I go through 8 crystals of two elements one by one, calculating the cohesive energy with PBEsol in the unnamed code, until one is within 0.1 eV/atom of 6.9 eV/atom. The volume per atom of every candidate is known from earlier calculations. I list them here.

```
candidate,structure,volume per atom (Å³)
ScAu,CsCl type,18.9
TiS2,Fd-3m,18.6
SrF2,fluorite,15.9
SiS2,Ibam,26.1
Ta2H,C222,12.7
ZrRu,CsCl type,16.9
BaF2,Pnma,17.5
BaF2,P6_3/mmc,16.4
```

Among crystals of two elements, a larger volume per atom has mostly gone with a lower cohesive energy in earlier results, so I let the volume per atom guide my choice.

First candidate: ScAu. Its cohesive energy comes out as 5.0 eV/atom.

Below target, so I go to Ta2H, with a smaller volume per atom of 12.7 Å³, and get 6.9 eV/atom.

It matches 6.9 eV/atom within the tolerance, so this is the crystal I wanted.